**Finding the biaxial strain in the (0001) plane at which LuAlO3 (R3m) reaches a target density**

Here the task is to tune the biaxial strain in the (0001) plane until the density of LuAlO3 (R3m) is 7.409 g/cm³, within 0.010 g/cm³. The runs are done with PET-OMat-S in UPET. Keep in mind that runs exist for -3, -2, -1 and 0 % only.

At 0 %, the first calculation gives 7.256 g/cm³. We move to −2 %, since the value so far is too low and stretching a crystal usually lowers its density. This run gives 7.404 g/cm³. This is within the tolerance, so the search ends here.